Runs with PBEsol in GPAW determine at which biaxial strain in its plane the band gap of Sn3PbSe2S2 (single layer) comes to 0.92 eV, within 0.01 eV. The available settings are limited to -1.5, -0.75, 0, +0.75 and +1.5 %.

The first run, at 0 %, gives 1.03 eV.

The value is too high. With a single run the direction is unclear, so a second run is made at −0.75 %. It gives 0.97 eV.

The last two runs, joined by a straight line, point to about −1.37 %. The nearest setting, −1.5 %, gives 0.92 eV.

The result meets the target of 0.92 eV within tolerance, so the search stops here, after three runs.